At what biaxial strain in its plane does the electron affinity of WMoS4 (single layer) come to 4.246 eV, within a tolerance of 0.008 eV? Calculations with LDA in VASP are used to find out. For this question the available runs cover -0.5, 0, +0.5 and +1 % only.

At 0 %, the starting point, the calculation yields 4.183 eV. This is too low, and since a single run does not show which way to go, a second one is made at +0.5 %, giving 4.247 eV. With this the result falls inside the tolerance, so no further runs are needed.